We require the pressure that brings the minimum direct gap of LiAg3H4F8 (R-3m) to 4.642 eV (tolerance 0.005 eV). Runs were made with GPAW at the PBE0@PBE level. The geometries used here are those obtained from an earlier relaxation with PBEsol. For this study, calculations are possible at 0, 1.5, 3 and 6 GPa and at no other setting.

At 1.5 GPa the result is 4.670 eV. The result exceeds the target, but one run cannot show the trend. A second run at 0 GPa gives 4.709 eV. A straight line through the last two runs suggests 2.6 GPa. The nearest setting that can be used is 3 GPa, giving 4.645 eV. This meets the target of 4.642 eV within tolerance. The search is complete after three runs.